## Selecting among crystals that contain indium by band gap

Among 9 crystals that contain indium, one is sought whose band gap is 0.82 eV, within 0.04 eV. Each candidate is calculated in turn, using LDA in SIESTA. All structures had first been relaxed with PBE. For each candidate, the known mean atomic mass is listed below.

```
candidate   structure  mean atomic mass (u)
AlGaIn2Sb4        R3m                101.67
Sc2InN3        I4/mmm                 41.13
InSn5            F222                118.06
Ga2In3N5         R-3m                 55.39
Ga4InBi5          R3m                143.86
AlGaInAs3        Imm2                 72.72
AlGa4InN6          Cm                 42.06
YSc2In2N5          Cm                 47.85
AlIn2BN4           Pm                 40.43
```

Among crystals that contain indium, the mean atomic mass and the band gap mostly move in opposite directions. So a higher mean atomic mass points to a smaller band gap. This guides the next choice.

1. The first candidate is AlGaIn2Sb4. Its band gap comes out as 0.00 eV.
2. The result is too low. The next candidate is YSc2In2N5, with a lower mean atomic mass of 47.85 u. It gives 1.12 eV.
3. A straight line through the last two results puts the target at a mean atomic mass of about 62.27 u. Of the candidates left, Ga2In3N5 comes nearest, at 55.39 u. It gives 0.00 eV.

No crystal met the target. The search rule and the computed values together suggest a mean atomic mass of 47.85 u to 55.39 u. Every untried candidate lies outside this range. In total, three runs were made. The closest result was 1.12 eV, obtained for YSc2In2N5.